Finding the pressure that gives Al2SbP (R3m) a wanted volume per atom

At which pressure does Al2SbP (R3m) have a volume per atom of 21.9 Å³, within 0.1 Å³? To find out, we run SevenNet-l3i5+D3(BJ) calculations in SevenNet at several settings. Calculations are available only at 0, 2, 4 and 8 GPa, so the answer has to be chosen from among these settings.

The search opens with a run at 0 GPa, which gives 24.3 Å³. As the value we have is too high, we use the fact that pressure lowers the volume per atom to decide where to go next. This points to 4 GPa, for which the calculation gives 23.0 Å³. On a straight line through the last two points, the target lies at about 7.4 GPa. The closest setting we can use is 8 GPa, and there the result is 21.9 Å³. The result agrees with 21.9 Å³ to within the tolerance, and no further runs are needed.